# Finding the biaxial strain in the (001) plane that gives CdGeH2O4 (Pm) the wanted band gap

For CdGeH2O4 (Pm), the task is to tune the biaxial strain in the (001) plane until the band gap is 1.98 eV to within 0.01 eV. The calculations were done with r2SCAN in VASP. The structures themselves come from an earlier relaxation with PBEsol, not with the method used here. Only -3, -2, -1 and 0 % are available as settings for the runs, so intermediate values can't be checked directly.

At −2 %, the first calculation comes out at 2.04 eV. Too high. With only one point it isn't clear which way to move, so I tried −3 % next and got 2.07 eV. Going by a straight line through the previous two points, the target should be near 0.0 %. At 0 %, the nearest setting on offer, the result is 1.98 eV. Good enough, as it's inside the tolerance, and the search ends there.

For reference, this table lists every run from above in the order they were done.

| strain (%) | band gap (eV) |
|---|---|
| −2 | 2.04 |
| −3 | 2.07 |
| 0 | 1.98 |